# Search over biaxial strain in the plane normal to [001] for a target shortest interatomic distance in Mo (bcc)

For Mo (bcc), we vary the biaxial strain in the plane normal to [001] until the shortest interatomic distance matches 2.683 Å within 0.002 Å. All runs use LDA in the unnamed code. The available settings are limited to -3, -2.5, -2, -1.5, -1, -0.5, 0, +0.5, +1.5, +2 and +3 %.

The first run, at -1.5 %, gives 2.678 Å. We know that stretching a crystal usually moves its atoms apart. As the present value is too low, the search continues with 0 % and obtains 2.695 Å. A linear estimate from the last two runs places the target near -1.06 %. We run the closest available setting, -1 %, and obtain 2.683 Å. The result meets the target of 2.683 Å within the tolerance, so the search stops after three runs.

The following table collects every run from this section, in the order of execution.

| strain (%) | shortest distance (Å) |
|---|---|
| -1.5 | 2.678 |
| 0 | 2.695 |
| -1 | 2.683 |